### The biaxial strain in the (0001) plane needed for a set density of WMoN2 (P6_3/mmc)

Goal: the biaxial strain in the (0001) plane at which WMoN2 (P6_3/mmc) has a density of 12.6 g/cm³, within 0.1 g/cm³. Calculations with PET-MAD-S 1.6 in UPET. Runs are possible only at -1.5, 0, +1.5 and +3 %.

Beginning at +3 %: 12.2 g/cm³.

The result so far is too low, and stretching a crystal usually lowers its density. 0 % is therefore next and gives 12.7 g/cm³. That meets the target of 12.6 g/cm³ within tolerance after two runs. Search complete.